**A search over the biaxial strain in the (001) plane for a target band gap of Al8Se5S3 (Pm)**

For Al8Se5S3 (Pm), I determine with PBE+D3(BJ) calculations in VASP the biaxial strain in the (001) plane at which the band gap comes to 1.09 eV within 0.01 eV. Only the settings 0, +0.8, +1.6 and +2.4 % could be computed, so the answer has to be chosen from among them.

I begin at 0 %, where I find 1.19 eV. I began at an extreme of the setting range and obtained a value above the target. That left settings on one side only, and I continued with +1.6 %, which yielded 1.09 eV. This is close enough to 1.09 eV to meet the tolerance, and I stopped there.